Which of these 12 crystals that contain carbon has a shear modulus of 32 GPa, to within 6 GPa? To find out, we calculate the shear modulus for one candidate at a time, using PET-OMAD-S in UPET 0.3.1. For each candidate, the volume per atom is already known from earlier calculations. The table that follows lists them.

```
candidate	volume per atom (Å³)
Si3Sn4C (Pm)	21.37
Ta2PC (P6_3/mmc)	13.25
WSiC2 (P-4m2)	11.56
Hf3CN2 (P2_1/m)	11.66
SiGe5C4 (Cm)	13.44
TiMoC2 (P4/mmm)	9.99
TaGeSnC (P3m1)	17.96
Si4SnC5 (P3m1)	11.40
HfTaAlC (P-3m1)	15.16
NbW2CN2 (P3m1)	10.40
TiTaC2 (R-3m)	10.42
Nb6B3C (Amm2)	12.20
```

Earlier calculations on crystals that contain carbon show a trend that guides our choice: crystals of this kind with a larger volume per atom mostly have a lower shear modulus.

1. Our first choice is TiMoC2, and the calculation gives 152 GPa.
2. To bring the value down, a crystal with a larger volume per atom is needed. TaGeSnC, with a volume per atom of 17.96 Å³, gives 27 GPa.

This falls within the tolerance, so the search is complete after two runs, and this crystal is our answer.